**Locating a target longitudinal speed of sound within a set of crystals that contain magnesium**

To find a crystal among 12 crystals that contain magnesium with a longitudinal speed of sound of 4.8 km/s (within 0.1 km/s), candidates were calculated one after another at the PET-OMAD-S level using UPET 0.3.1.

Earlier calculations provide the volume per atom for every candidate, as summarized below.

| candidate | volume per atom (Å³) |
|---|---|
| MgZn2Te3 (P3m1) | 29.679 |
| MgZnCu6 (P4/mmm) | 12.256 |
| Mg3BeSe4 (P-43m) | 23.541 |
| MgCdGe (half-Heusler) | 21.659 |
| Lu2Mg3Sc (P-3m1) | 24.026 |
| LaMg3 (Fm-3m) | 26.011 |
| Mg4TeSe2S (P3m1) | 26.823 |
| Mg2AuRh (P4/mmm) | 15.647 |
| CaMg2As2 (P-3m1) | 22.895 |
| MgPdSb (half-Heusler) | 20.507 |
| MgWS4 (P2/c) | 20.041 |
| MgTe (zinc blende) | 33.344 |

For crystals that contain magnesium, earlier results indicate that the longitudinal speed of sound is mostly lower where the volume per atom is larger. We use this to guide the choice.

The first candidate is CaMg2As2, with a calculated longitudinal speed of sound of 5.3 km/s. The value lies above the target, and the next candidate, MgZn2Te3, has a larger volume per atom of 29.679 Å³. It yields 3.7 km/s. A linear estimate from the last two results places the target near a volume per atom of 25.015 Å³. The closest remaining candidate is Lu2Mg3Sc, with 24.026 Å³. It gives 3.8 km/s. Being too low, this led us to a candidate with a smaller volume per atom, namely Mg3BeSe4 (23.541 Å³), for which the calculation gives 4.7 km/s. Since this lies within the tolerance, this crystal is the one that was looked for, and four runs were needed in all.